## Adjustment of biaxial strain in the (0001) plane to meet a minimum direct gap specification for Ge3Sn3N8 (R3)

Question: at which biaxial strain in the (0001) plane does the minimum direct gap of Ge3Sn3N8 (R3) reach 0.45 eV, within 0.02 eV? Calculations with PBE+D3 in CP2K are used to answer it. All geometries come from an earlier relaxation with PBE. Only the following settings can be checked: -0.8, 0, +0.8 and +1.6 %.

First, at 0 %: 0.58 eV. Since the value is too high and the direction is not yet known, a second run was made at +0.8 %. It gives 0.44 eV. That is within tolerance of the target, so the search stops here. Between the runs, interpolation puts exactly 0.45 eV at about +0.743 %.